Search among crystals that contain sulfur for a target density

This memo sets out a search among 13 crystals that contain sulfur for a density of 3.9 g/cm³ within 0.1 g/cm³, calculating one candidate at a time with r2SCAN in VASP.

For guidance, the mean atomic mass of each candidate, already known, is tabulated below.

| candidate | structure | mean atomic mass (u) |
|---|---|---|
| Sn2SO5 | C2/m | 43.7 |
| Zn2GaAgS4 | Pmn2_1 | 54.6 |
| BaAg2S2 | P-3m1 | 83.4 |
| Lu2ZrS2N2 | P-6m2 | 76.2 |
| TiPbS3 | cubic perovskite | 70.2 |
| Ge4TeSe2S | P4/mmm | 76.0 |
| KNaH2S2 | Pm | 21.4 |
| ZnS | P4_2/mnm | 48.7 |
| AlAgS2 | Amm2 | 49.7 |
| ZnCd2HgS4 | Pm | 77.4 |
| NaS4I | I4_1/amd | 46.4 |
| NaNbS2 | P6_3/mmc | 45.0 |
| CuS2 | Pa-3 | 42.6 |

Past results for crystals that contain sulfur suggest that a higher mean atomic mass mostly means a higher density, and this is used to guide the search.

Zn2GaAgS4 was calculated first and gives 4.4 g/cm³. Since the value is too high, the search moves to a lower mean atomic mass and takes ZnS (48.7 u), which yields 3.9 g/cm³. This is the crystal sought, and the search ends after two runs.